# Finding a crystal with a target effective electron mass among crystals of four elements

Which of 12 crystals of four elements has an effective electron mass of 0.141 mₑ, within 0.020 mₑ? We calculate the effective electron mass of one candidate at a time with LAK in VASP 6.6.1. A prior relaxation with PBEsol fixes the crystal structures used here. Earlier calculations already give the band gap of each candidate, listed below.

| candidate | band gap (eV) |
|---|---|
| BaSr2Sn3O9 (P-3m1) | 2.515 |
| ZrTiGe2O6 (P4mm) | 1.967 |
| SiGePb2O8 (P-4m2) | 1.182 |
| LiLu4ScS8 (F-43m) | 2.698 |
| ScTaPb2O6 (Pmm2) | 3.183 |
| Mg2HfSnO6 (R3) | 4.419 |
| Ca3AsPO8 (R3m) | 5.424 |
| Ga3In2As3P2 (Cm) | 1.368 |
| Li4PbSe2I2 (P4/mmm) | 1.363 |
| In2CuPS2 (I-4m2) | 0.572 |
| Hf2SiSnO8 (I-4m2) | 4.370 |
| CaZrMoO6 (P312) | 3.112 |

The search draws on a trend in earlier results for crystals of four elements. Those with a larger band gap mostly show a larger effective electron mass. First up is BaSr2Sn3O9, yielding 0.240 mₑ. Since the value lies above the target, we choose ZrTiGe2O6 for its smaller band gap, 1.967 eV. Its result is 0.423 mₑ. The value for ZrTiGe2O6 moves the wrong way. Other factors besides the band gap are at work, so we keep searching. To bring the value down, we try SiGePb2O8, with a band gap of 1.182 eV, which is smaller. It returns 0.266 mₑ. That is too high, so we pick a crystal with a smaller band gap: In2CuPS2, with 0.572 eV. It gives 0.128 mₑ. With that, the search finds its crystal and ends.